**Finding a suitable mean nearest-neighbour distance among crystals of space group P3m1**

Which of 14 crystals of space group P3m1 has a mean nearest-neighbour distance of 2.418 Å, to within 0.020 Å? We calculate the mean nearest-neighbour distance for one candidate at a time, using PBE+D3(BJ) in VASP.

The mean atomic mass is already known for all the candidates. It is listed below.

| candidate | mean atomic mass (u) |
|---|---|
| HfSnSeS3 | 79 |
| VSn2Te3Se3 | 101 |
| AuSbPF | 92 |
| VMo2Se3S3 | 64 |
| NbSnTe4 | 120 |
| HfVSe3S | 83 |
| Ti2Sn2SeS7 | 53 |
| Ti2Se3S | 61 |
| Zr2Sn2SeS7 | 60 |
| Hf2Sn2SeS7 | 75 |
| Ta2W2SeS7 | 86 |
| BiSbS2 | 99 |
| In8Te3Se3S2 | 100 |
| ZnSnO2 | 54 |

In earlier results for crystals of space group P3m1, the mean atomic mass and the mean nearest-neighbour distance mostly rise together, with a higher mean atomic mass going with a larger mean nearest-neighbour distance. This tells us which candidate to pick.

The first candidate is Ta2W2SeS7. Its mean nearest-neighbour distance comes out as 2.447 Å. The result is above the target, so the next candidate should have a lower mean atomic mass. We choose HfVSe3S, with 83 u, and get 2.536 Å. Against the rule of thumb, HfVSe3S takes us further from the target. This shows that mean atomic mass is not the only thing that matters, but we continue. Since the value is too high, we look for a lower mean atomic mass. VMo2Se3S3 has 64 u, and its result is 2.422 Å. This lies within the tolerance, so we have found our crystal after three runs.